The task is to find which of 11 crystals that contain titanium has a Debye temperature of 451.2 K, within 20.0 K. For this, the Debye temperature of one candidate after another is calculated with PET-OMat-S, using UPET.

For all candidates, the mean atomic mass is known in advance. It is given in the table below.

| candidate | structure | mean atomic mass (u) |
|---|---|---|
| TiCrAlC | P-3m1 | 35 |
| TiTaCu | P4/nmm | 97 |
| TiSiC2 | R3m | 25 |
| TiFe2Mo | P4/mmm | 64 |
| TiNb | Cmmm | 70 |
| TiNbCo4 | R-3m | 63 |
| TiNb4N5 | C2/m | 49 |
| Ti4Co7Si3Ge3 | R3m | 53 |
| TiMnAl2O6 | R3 | 25 |
| Ti6AlNi | Pm-3 | 47 |
| TiNi2Cu | R3m | 57 |

The choice of candidates can be guided by earlier results for crystals that contain titanium. In those, the Debye temperature was mostly lower when the mean atomic mass was higher. First, TiCrAlC is calculated, and a value of 688.1 K is found. The value is too high. The next candidate is therefore TiFe2Mo, whose mean atomic mass of 64 u is higher, and 461.1 K is found for it. With this crystal the target is reached, so no further candidates need to be calculated.